### Finding a target density among crystals of space group I4/mmm

Among 15 crystals of space group I4/mmm, we look for a density of 4.6 g/cm³, within 0.3 g/cm³. Calculations with PBE in CP2K 2026.2 test the candidates one after another. Known beforehand is the mean atomic mass of each candidate:

```
candidate	mean atomic mass (u)
Cu2Rh	77
SrGa4	73
CaRu2P2	61
TaNiSi2	74
Cu2Ir	106
Hf4TaN5	96
YNi2P2	54
YPd2Si2	72
Hf3Nb2C5	78
Pb5Te4S	158
CaNi2As2	61
LaOs2Si2	115
LiCu2P2	39
HfSi2	78
LaNi2Si2	62
```

For crystals of space group I4/mmm, earlier results help. When the mean atomic mass is higher, the density is mostly higher as well. The choice follows this trend.

1. The search begins with HfSi2. It gives 8.1 g/cm³.
2. Too high. We move to a lower mean atomic mass and pick LiCu2P2 (39 u). The result is 4.4 g/cm³.

That is close enough to 4.6 g/cm³. The search ends after two runs.